Exercise: which of 10 crystals of space group R3m has a band gap of 1.330 eV, within 0.060 eV? The band gap is calculated one candidate at a time with optB88-vdW in CP2K. The geometries used here come from an earlier relaxation with PBEsol. For all candidates, the mean atomic mass is available beforehand:

| candidate | mean atomic mass (u) |
|---|---|
| Y2PdPtBi2 | 150 |
| Si4Ge | 37 |
| Zn2CuAuGe2 | 89 |
| MgSiN2 | 20 |
| Hg2PH | 108 |
| MgZnS2 | 38 |
| Hf4SeS7 | 85 |
| Ge4SeS7 | 49 |
| TiSiC2 | 25 |
| Si4Sn | 46 |

In earlier results for crystals of space group R3m, crystals with a higher mean atomic mass mostly have a smaller band gap. This rule, which applies to crystals of space group R3m, directs the search. The first candidate is Si4Ge. Its band gap comes out as 0.686 eV. The result is below target, so a lower mean atomic mass is called for. MgSiN2 has 20 u and comes out at 1.528 eV. A linear estimate based on the last two runs points to a mean atomic mass of about 24 u. TiSiC2, at 25 u, is the nearest remaining choice and gives 1.314 eV. Since this agrees with the target 1.330 eV, the crystal sought has been found.